Tuning the strain normal to the plane of V3Co (Pm-3n) through the biaxial strain in the (110) plane

The task was to set the biaxial strain in the (110) plane so that V3Co (Pm-3n) had a strain normal to the plane of −1.69 %, within 0.20 %. Calculations with r2SCAN+rVV10 in the unnamed code answered it. The answer had to come from runs at -2, -1, +1 and +2 %. Those were the only settings allowed.

We started at −2 %. The result was 1.64 %.

A crystal that is stretched in a plane usually gets thinner across it. The value so far was too high, so this fixed the side to search. We ran +1 % and obtained −0.79 %.

The linear estimate from the last two runs was about +2.1 %. The nearest setting we could use was +2 %. There the value was −1.56 %.

This lay within the tolerance of the target, so we stopped.